A target bulk modulus among crystals that contain carbon

The task is to find which of 15 crystals that contain carbon has a bulk modulus of 206 GPa, give or take 7 GPa. Each candidate is calculated in turn with SevenNet-l3i5, using SevenNet 0.13.0.

For each of the candidates, the formation energy is known from previous calculations:

\begin{tabular}{lr}
\hline
candidate & formation energy (eV/atom) \\
\hline
Ta5AlSiC3 (R3m) & -0.590 \\
TaNbC2 (P-3m1) & -0.219 \\
HfNb2C3 (C2/m) & -0.724 \\
GeCN2O (Cc) & -0.164 \\
Ti2VCN2 (I4mm) & -1.257 \\
Si2SnC3 (P3m1) & 0.368 \\
Sc4AlGeC2 (P-6m2) & -0.580 \\
SiSn5C6 (P31m) & 0.621 \\
Ge7C (P-43m) & 0.277 \\
Ti3Ta3Al2C4 (P3m1) & -0.750 \\
Al4CSN2 (I-42m) & -0.899 \\
Hf3Nb3Al6C10 (P-3m1) & -0.500 \\
HfTi2CN2 (P-3m1) & -1.502 \\
Hf2Cr3CN4 (R-3m) & -0.814 \\
Zr4TaC5 (I4/mmm) & -0.825 \\
\hline
\end{tabular}

Previous results for crystals that contain carbon point to a pattern. Those with a higher formation energy tend to have a lower bulk modulus, and this pattern steers the search.

Starting with Hf2Cr3CN4, we find a bulk modulus of 285 GPa.

The last result lies above the target, which calls for a higher formation energy. The candidate GeCN2O, at −0.164 eV/atom, yields 107 GPa.

A linear estimate from the two latest results suggests a formation energy of roughly −0.526 eV/atom. Among those not yet tried, Hf3Nb3Al6C10 is nearest, with −0.500 eV/atom. Its result is 205 GPa.

With this, the target of 206 GPa is met within the tolerance, and the search among the crystals is over.